Pressure as a means of setting the mean nearest-neighbour distance of Te2SeO9 (P-3m1)

The question addressed here is what pressure gives Te2SeO9 (P-3m1) a mean nearest-neighbour distance of 1.808 Å, allowing a deviation of 0.003 Å. It is answered by calculations with PET-OMat-S in UPET. Only the following settings can be computed: 0, 4, 8, 12 and 16 GPa.

The first run, at 0 GPa, gives 1.860 Å.

So far the value is too high. It is known that pressure usually brings the atoms closer together. The search therefore continues with 8 GPa, and the result is 1.822 Å.

A straight line through the last two runs reaches the target at about 10.9 GPa. The nearest available setting, 12 GPa, gives 1.807 Å.

The result is within the tolerance, so no further runs are needed. The search required three runs in total.